We search 10 crystals that contain gallium for a formation energy of -0.4124 eV/atom, within 0.0100 eV/atom, calculating one candidate after another with PBEsol as implemented in VASP. Each candidate's mean atomic mass is known in advance, as the following table shows.

| candidate | mean atomic mass (u) |
|---|---|
| GaCuTe2 (R-3m) | 97 |
| YGa7P8 (P3m1) | 52 |
| ScGaSb2 (R-3m) | 90 |
| Zr3Hf2Ga (P-6m2) | 117 |
| Ga2InN3 (Cmc2_1) | 49 |
| AlGa2InSbP3 (Pm) | 62 |
| AlGa3P4 (I-42m) | 45 |
| Ga6As5P (Cm) | 69 |
| ScNbGa2 (Pmm2) | 69 |
| Al2Ga2Bi3Sb (Pm) | 118 |

Among crystals that contain gallium, earlier results indicate that the mean atomic mass and the formation energy tend to rise together. This is used to guide the choice.

1. Our first calculation, for ScNbGa2, yields -0.2745 eV/atom.
2. With the result above the target, we try AlGa3P4, whose mean atomic mass of 45 u is lower. Its result is -0.4453 eV/atom.
3. A linear estimate through the two most recent results gives a mean atomic mass of about 50 u. Of the candidates still available, Ga2InN3 lies nearest at 49 u, and its result is -0.4172 eV/atom.

So this crystal is the one sought, found in three runs.